## Searching crystals of space group Imm2 that contain phosphorus for a given effective electron mass

Which of these 8 crystals of space group Imm2 that contain phosphorus has an effective electron mass of 0.12 mₑ, within 0.03 mₑ? We calculate the effective electron mass one candidate at a time with PBEsol in GPAW 26.7.0.

Here is the minimum direct gap of each candidate, as found in earlier calculations.

| candidate | minimum direct gap (eV) |
|---|---|
| Sn2Pb4P2O13 | 1.380 |
| Al3BiAsP | 0.648 |
| B3SbAsP | 0.487 |
| CsTlP2S6 | 1.611 |
| Ga2InAsP2 | 0.641 |
| CsInP2S6 | 1.594 |
| Al2GaSb2P | 0.551 |
| Ga2B3P5 | 0.705 |

We can use what is known for crystals of space group Imm2 that contain phosphorus. In earlier results, those with a larger minimum direct gap mostly had a larger effective electron mass, so that is how we pick.

For Ga2InAsP2, the first candidate, the effective electron mass is 0.05 mₑ.

Too low, which points to a larger minimum direct gap. Ga2B3P5, at 0.705 eV, gives 0.36 mₑ.

Too high, which points to a smaller minimum direct gap. Al3BiAsP, at 0.648 eV, gives 0.11 mₑ.

With 0.11 mₑ, Al3BiAsP is within range of 0.12 mₑ. That took three runs.